Aim of this series: pick out, from 15 crystals that contain strontium, a crystal with a shear modulus of 82.2 GPa within 3.0 GPa, calculating one candidate at a time with MACE-MPA-0 in MACE 0.3.16. Known from previous calculations, the formation energy of the candidates was as follows.

| candidate | formation energy (eV/atom) |
|---|---|
| BaSr2Ti3O9 (P3m1) | -3.27 |
| BaSrHfSnO6 (P4/nmm) | -2.93 |
| BaSrCuO3 (C2/m) | -2.13 |
| Sr2CaPbO (P4/mmm) | -1.54 |
| Sr2TiGeO6 (Fm-3m) | -2.86 |
| SrLi2MgAsPO8 (P3) | -2.49 |
| SrNiWAs2 (I-4m2) | -0.43 |
| BaSr2Ca15 (C2/m) | 0.01 |
| SrCaZr2O6 (Pmm2) | -3.33 |
| SrPd3Pt2 (Cmmm) | -0.47 |
| BaSrCa2Sb2O (I4mm) | -1.69 |
| SrCaHf2O6 (P4/mmm) | -3.46 |
| SrGe4 (I4/mmm) | -0.21 |
| Sr2NbGaO6 (P4/mmm) | -2.77 |
| SrTiN2 (P4/nmm) | -1.42 |

Earlier results for crystals that contain strontium showed that those with a higher formation energy mostly had a lower shear modulus. This guided the choice of candidates.

First candidate: BaSrHfSnO6. Its shear modulus came out as 90.7 GPa. The last result was above the target. Next was SrLi2MgAsPO8, chosen for its higher formation energy of -2.49 eV/atom, and it gave 46.0 GPa. Fitting a straight line to the last two results pointed to a formation energy of about -2.85 eV/atom. Next was Sr2TiGeO6, with -2.86 eV/atom, the nearest available. Result: 111.4 GPa. A straight line through the last two results put the target at a formation energy of about -2.69 eV/atom. Of those left, Sr2NbGaO6 came nearest (-2.77 eV/atom) and gave 83.9 GPa. The search ended with Sr2NbGaO6, whose result of 83.9 GPa met the target. Total: four runs.